### Which biaxial strain in the (0001) plane gives Ga4C3 (R-3m) the right band gap

The question here is at which biaxial strain in the (0001) plane the band gap of Ga4C3 (R-3m) reaches 1.381 eV, within 0.010 eV. We'll answer it with HISS calculations in the unnamed code. We can only run it at -1.6, -0.8, 0, +0.8 and +1.6 %, so those are the settings to pick from.

First try: 0 %, which gives 1.525 eV.

The value is above the target, but one run doesn't tell us which way to move. At +1.6 % we get 1.608 eV.

That moved us away from the target. Next is −0.8 %, on the other side, giving 1.460 eV.

The linear estimate from the last two runs puts the target at about −2.08 %. At −1.6 %, the nearest option, we get 1.382 eV.

That's within the tolerance of the target, so we can stop here.